The question was at which biaxial strain in the (11-20) plane the density of Mg2Zn3CdSe6 (P3m1) reached 4.67 g/cm³, within 0.01 g/cm³. It was answered with PBEsol calculations in GPAW 26.7.0. Runs were available for -1, -0.5, 0, +0.5 and +1 %, and only for these.

At +1 %, the starting point, the result was 4.64 g/cm³. The value so far was too low. Because stretching a crystal usually lowers its density, the next run used 0 %, which gave 4.69 g/cm³.

A linear estimate from the last two runs put the target at about +0.40 %. The run was made at +0.5 %, the closest setting available, and gave 4.67 g/cm³. The result lay within the tolerance of the target, so no further runs were made.